**Which volume per atom gives Li2S (antifluorite) the wanted pressure**

At which volume per atom does Li2S (antifluorite) reach a pressure of 0.8 GPa, to within 0.3 GPa? This is settled by PBEsol+D3(BJ) calculations run in the unnamed plane-wave code. Only 13.658, 13.942, 14.227, 14.796, 15.067 and 15.498 Å³ are available as settings for the runs.

First run at 15.067 Å³: -2.5 GPa.

Result too low at this point. It is known that a smaller volume means a higher pressure. Following that, 13.942 Å³ was tried and gave 0.9 GPa. This meets the tolerance. Search finished.